At what biaxial strain in the (0001) plane does the volume per atom of Fe5Si3 (P6_3/mcm) come to 11.08 Å³, to within 0.03 Å³? I looked for it with PBE, run in Quantum ESPRESSO 7.5. Any run would have to use one of -2, -1, 0, +1 and +2 %.

At 0 %, the first result is 11.38 Å³. The current value is too high. The relevant fact here is that stretching a crystal usually gives it more volume. Following it, the next setting is -2 %. That run gives 11.06 Å³. This one is within the tolerance. The search is finished. For exactly 11.08 Å³, interpolation between the runs gives about -1.88 %.